Finding the biaxial strain in the (001) plane that gives Co3SiSn3 (Cm) a target volume per atom

The task is to find the biaxial strain in the (001) plane that gives Co3SiSn3 (Cm) a volume per atom of 16.724 Å³, to within 0.020 Å³. The runs use r2SCAN in VASP 6.6.1. Calculations are available only at the following settings: -1, 0, +1 and +2 %.

The search begins at 0 %, with a result of 16.613 Å³. The value so far is too low. Since stretching a crystal usually gives it more volume, the next run moves to +1 %, which gives 16.727 Å³. Here the result meets the tolerance, and the search ends.